Using PBEsol in the unnamed plane-wave code, we calculate the electron mean free path at 300 K of MoSi2 (I4/mmm) at several settings of the pressure, looking for the one that gives 40.9 nm within 0.3 nm. Runs are available at 0, 3, 6 and 12 GPa and at no other settings.

Our starting point is 0 GPa, which gives 37.9 nm.
The value from the first run, made at the end of the range, is too low. The remaining settings all lie on one side, so 6 GPa comes next. It yields 40.7 nm.
We are now close enough to the target of 40.9 nm, and the search is complete after two runs.